The question was which pressure gave BaMgBiCl (P4/nmm) a lattice parameter c of 8.848 Å, within 0.006 Å. It was answered with calculations using MACE-MPA-0 in MACE. The workflow allowed runs at 0, 0.5, 1 and 1.5 GPa and at no other settings.

Starting at 0 GPa, the calculated value was 8.969 Å. At this point the result was too high. It is known that pressure usually shortens the lattice parameters. The search therefore moved to 1 GPa, which gave 8.884 Å. A straight line through the last two runs reached the target at about 1.42 GPa. The nearest setting available was 1.5 GPa, which gave 8.849 Å. With the result within the tolerance around the target of 8.848 Å, the search was complete after three runs.